**Pressure and the density of BAs (zinc blende)**

The aim is to find the pressure at which BAs (zinc blende) has a density of 5.634 g/cm³ within 0.020 g/cm³, using GFN1-xTB calculations in tblite. Runs are available only at 0, 3, 6, 9 and 12 GPa.

We begin at 9 GPa and obtain 5.733 g/cm³. The current value is too high, and pressure raises the density. This points to 3 GPa as the next setting. It gives 5.551 g/cm³. From the last two runs, a straight line places the target at roughly 5.7 GPa, so the nearest available setting, 6 GPa, is run next and gives 5.645 g/cm³. The result matches the target of 5.634 g/cm³ within the tolerance, so the search stops after three runs.